This search looks for the strain along [010] under uniaxial stress that gives PbTeO3 (P2_1/m) a minimum direct gap of 2.192 eV ± 0.006 eV. The runs are made with PBEsol in VASP. Results can be obtained at -2, -1, 0, +1 and +2 % only.

At 0 %, the first calculation gives 2.159 eV.

The value is below the target. With one point the direction is unknown. A second run at -2 % gives 2.192 eV.

This is within the tolerance of the target. The search ends with two runs in total.